### Screening crystals that contain lanthanum for a target formation energy

Among 14 crystals that contain lanthanum, a crystal with a formation energy of -2.766 eV/atom, within 0.090 eV/atom, was sought. Candidates were calculated one after another with MACE-MPA-0+D3(BJ) in MACE.

Earlier calculations had provided the volume per atom for every candidate. These values are given in the following table.

```
candidate          volume per atom (Å³)
KLaHf2O6 (P4/mmm)                  13.8
LaPO4 (I4_1/amd)                   13.7
LaAlO3 (P3m1)                      13.1
La2TaNbO8 (P2)                     13.8
LaLuO3 (P3m1)                      14.3
La4ScIn3O12 (P-1)                  13.9
KLaTi2O6 (I-42m)                   11.9
K2LaYTe4 (C2/m)                    36.1
Ba2LaSbO6 (C2/m)                   16.3
La4C4SO3 (Cm)                      19.0
K2LaLuTe4 (C2/m)                   35.3
LaYAl2O6 (R32)                     10.6
LaBiS2O (P4/nmm)                   22.3
LaAlO3 (R-3c)                      10.9
```

Among crystals that contain lanthanum, earlier results had shown that a larger volume per atom was mostly accompanied by a higher formation energy. I used this to choose the next candidate.

The calculation for La2TaNbO8, the first candidate, gave -3.390 eV/atom. To bring the value up, the search moved to a larger volume per atom: La4C4SO3, with 19.0 Å³, gave -1.741 eV/atom. Based on a linear estimate from the last two results, the target corresponded to a volume per atom of about 15.8 Å³. Next came Ba2LaSbO6, the nearest remaining candidate (16.3 Å³), which gave -2.882 eV/atom. The search ended without a match. Based on the results and the rule that guided the search, the wanted crystal should have had a volume per atom between 16.3 Å³ and 19.0 Å³, but none of the untried candidates fell in that range. The closest result was that of Ba2LaSbO6, at -2.882 eV/atom.